**Screening crystals of space group P-3m1 for a target mean nearest-neighbour distance**

One candidate at a time, r2SCAN runs in VASP 6.6.1 look for a crystal among 9 crystals of space group P-3m1 with a mean nearest-neighbour distance of 2.21 Å, within 0.03 Å. Known mean atomic mass of the candidates:

```
candidate,mean atomic mass (u)
Y2SeO2,57.8
Cu3AuSn4,107.8
Hg3Te2S,148.2
Co5AuSn6,100.3
Rb2PdC2,60.3
Ba3SeO2,87.2
Hg2SnTe2Se,142.3
In2Pd9Sn,108.8
NiMo2,83.5
```

For crystals of space group P-3m1, earlier results suggest that the mean nearest-neighbour distance is mostly larger where the mean atomic mass is higher, so the choice follows the mean atomic mass.

Starting with Hg2SnTe2Se, the calculated mean nearest-neighbour distance is 2.99 Å.

This is too high. The next candidate should have a lower mean atomic mass. Rb2PdC2, at 60.3 u, gives 2.17 Å.

The result is too low. Next comes NiMo2, whose mean atomic mass is higher (83.5 u). It gives 2.65 Å.

Search closed without a match. The results so far and the search rule place the wanted crystal at a mean atomic mass between 60.3 u and 83.5 u, but none of the untried candidates falls in that range. The closest result was that of Rb2PdC2, at 2.17 Å.